**Pressure as a control parameter for the minimum direct gap of LiF (rock salt)**

We want to find the pressure at which LiF (rock salt) has a minimum direct gap of 8.97 eV, to within 0.03 eV. The calculations are done with PBEsol in ABINIT 10.8.3. Each run must use one of the settings 0, 1.5, 3, 4.5 and 6 GPa. Other settings are not available.

The first run, at 3 GPa, gives 9.33 eV.

The result lies above the target. Since one run gives no direction, we probe at 0 GPa and get 8.98 eV. Since this value is within the tolerance, we stop here, after two runs.